Which strain along [0001] under uniaxial stress gives Sc3In2N5 (R-3m) the transverse strain we want?

The task is to find the strain along [0001] under uniaxial stress at which Sc3In2N5 (R-3m) has a transverse strain of −0.26 %, within 0.04 %. I use PBEsol in VASP for the calculations. You can choose among -2, -1, +1 and +2 %, since these are the settings at which runs can be done.

Starting at −1 %, I obtain 0.21 %. With the value too high, I look at what we know: a crystal that is stretched in one direction usually shrinks across it. This points me to +1 %, and that run gives −0.19 %. That step was in the right direction, though too small. At +2 %, further along, I get −0.37 %. No setting reaches the target within the tolerance. The neighbouring settings +1 % and +2 % give results on either side of −0.26 %, but neither is close enough. The closest is +1 %, with −0.19 %. A straight line between the two results reaches −0.26 % at about +1.4 %.